The question was which of 10 crystals that contain gold had a density of 3.20 g/cm³, within 0.30 g/cm³. The density was calculated for one candidate at a time with PET-OMAD-S in UPET 0.3.1. The following table gives the known mean atomic mass of each candidate.

```json
[
  {"candidate": "CsAu4Se3", "structure": "P4/mmm", "mean atomic mass (u)": 145},
  {"candidate": "InCuAu2Bi", "structure": "P3m1", "mean atomic mass (u)": 156},
  {"candidate": "InAuS3", "structure": "Cc", "mean atomic mass (u)": 82},
  {"candidate": "MgZnAu6", "structure": "P4/mmm", "mean atomic mass (u)": 159},
  {"candidate": "AuBr", "structure": "zinc blende", "mean atomic mass (u)": 138},
  {"candidate": "CdAuGe8", "structure": "Cmmm", "mean atomic mass (u)": 89},
  {"candidate": "AgAuPd6Sn4", "structure": "C2/m", "mean atomic mass (u)": 118},
  {"candidate": "Cs2AuPBr6", "structure": "P4/mmm", "mean atomic mass (u)": 97},
  {"candidate": "K5AuAsP", "structure": "P6_3mc", "mean atomic mass (u)": 62},
  {"candidate": "CuAuIBr", "structure": "Pmm2", "mean atomic mass (u)": 117}
]
```

For crystals that contain gold, earlier results indicated that the density was mostly higher where the mean atomic mass was higher. This rule guided the search.

1. First, CsAu4Se3 was taken, giving a density of 10.09 g/cm³.
2. Too high. The search moved to a lower mean atomic mass and chose CdAuGe8, at 89 u, which gave 7.24 g/cm³.
3. A candidate with a lower mean atomic mass was needed because the result was too high. K5AuAsP, with 62 u, gave 3.17 g/cm³.

This was the crystal sought, and the search ended after three runs.